### Among crystals of space group P3m1, one crystal with the wanted maximum zone-centre phonon frequency without LO shift

Calculations with rVV10 in the unnamed plane-wave code are used to identify which of 10 crystals of space group P3m1 reaches a maximum zone-centre phonon frequency without LO shift of 285.63 cm⁻¹, within 10.00 cm⁻¹. The candidates are treated one at a time. Earlier calculations provide the mean nearest-neighbour distance of each candidate, as listed below.

| candidate | mean nearest-neighbour distance (Å) |
|---|---|
| AsTeI | 2.94 |
| HfSnSe2S2 | 2.65 |
| ZrSnSe2S2 | 2.66 |
| HfZnGe2O5 | 2.05 |
| Mo4Te5S3 | 2.61 |
| TiSnSe2S2 | 2.59 |
| Ga4TeSeS2 | 2.48 |
| InGe2BiS5 | 2.65 |
| W2MoO6 | 2.06 |
| GeBiSb3Se7 | 2.88 |

The choice of candidates is guided by a trend seen in earlier results for crystals of space group P3m1, in which a larger mean nearest-neighbour distance is mostly accompanied by a lower maximum zone-centre phonon frequency without LO shift.

For W2MoO6, the first crystal examined, the result is 697.18 cm⁻¹.

The result exceeds the target, and the search turns to a larger mean nearest-neighbour distance. The choice is GeBiSb3Se7, at 2.88 Å, which yields 190.53 cm⁻¹.

Linear estimation gives a mean nearest-neighbour distance of about 2.73 Å for the target. Among the candidates left, ZrSnSe2S2 lies nearest at 2.66 Å, and its result is 304.92 cm⁻¹.

The search ends without a candidate to propose. Its guiding rule and the values computed so far narrow the mean nearest-neighbour distance of the desired crystal to the range from 2.66 Å to 2.88 Å, and no candidate left untried falls inside it. Of the crystals examined, ZrSnSe2S2 came closest, at 304.92 cm⁻¹.